# Identifying a crystal with the target maximum gap near the Fermi level among point defects in crystals that contain tin

Among 14 point defects in crystals that contain tin, we look for one with a maximum gap near the Fermi level of 1.08 eV within 0.10 eV, calculating candidates one at a time with r2SCAN in GPAW 26.7.0. Previously calculated distances to the site's neighbours of the candidates are given in the table below.

\begin{tabular}{lrrr}
\hline
candidate & crystal structure & defect & mean distance to neighbours (Å) \\
\hline
Si2GeSnO8 & Pm & 12.5\% F & 2.186 \\
ZrSn3O8 & Immm & In-doped, cell of 24 atoms & 2.148 \\
GeSnTeS & R3m & 14.3\% P & 2.795 \\
Si3Ge4Sn & P-43m & Al-doped, cell of 32 atoms & 2.443 \\
Si5Ge6Sn & Pm & B-doped, cell of 24 atoms & 2.165 \\
Cu2ZnSnS4 & I-4 & 25\% Cl & 2.625 \\
SnPbTeSe & R3m & 14.3\% Cl & 3.223 \\
SnC & zinc blende & Al-doped, cell of 32 atoms & 2.055 \\
SnC7 & P-43m & Sb-doped, cell of 32 atoms & 1.930 \\
Tl2SnAs2S6 & P-3 & Pb-doped, cell of 33 atoms & 2.651 \\
Ge2SnTe3 & Cm & Bi-doped, cell of 24 atoms & 3.202 \\
SnSe2O6 & Pa-3 & Ge-doped, cell of 36 atoms & 1.893 \\
Mg4Si2GeSnN8 & P1 & Sb-doped, cell of 32 atoms & 2.073 \\
PtSnSe4 & Imma & In-doped, cell of 24 atoms & 2.757 \\
\hline
\end{tabular}

Since earlier results for point defects in crystals that contain tin show that a larger distance to the site's neighbours mostly goes with a smaller maximum gap near the Fermi level, the choice follows this trend.

We start with B-doped Si5Ge6Sn, whose maximum gap near the Fermi level comes out as 0.28 eV. This is too low, so a crystal with a smaller distance to the site's neighbours follows: Sb-doped SnC7 (1.930 Å), which gives 1.06 eV. This result is within tolerance of the target, so this is the crystal sought.